This section determines the pressure that brings the lattice parameter c of CoCuSi4 (R-3m) to 18.510 Å within 0.030 Å. The calculations use PET-OMAD-S in UPET. We can run the calculation only at 0, 2, 4 and 8 GPa.

A first calculation at 8 GPa returns 18.442 Å. The value so far is too low. Since pressure usually shortens the lattice parameters, the next run moves to 2 GPa, which gives 18.700 Å. The results at 2 GPa and 8 GPa bracket the target. We therefore calculate at 4 GPa, between them, and find 18.608 Å. The settings 4 GPa and 8 GPa are neighbours, and the target 18.510 Å lies between their results, yet neither result falls within the tolerance. The closer of the two is 8 GPa, with 18.442 Å. A straight line between the two results reaches the target at about 6.4 GPa.